For ZnSe (zinc blende), we look for the strain along [001] under uniaxial stress that brings the transverse strain to -0.6 %, within 0.1 %. Each setting is calculated with SOGGA, using VASP. The available settings are -3, -1.5, +1.5 and +3 %. Runs at other values are not possible.

Starting at -1.5 %, the value comes out as 0.6 %.

So far the result is too high. From physics we know that a crystal that is stretched in one direction usually shrinks across it. Following that, the next run is at +1.5 %, which gives -0.6 %.

This is within the tolerance, so the search stops here.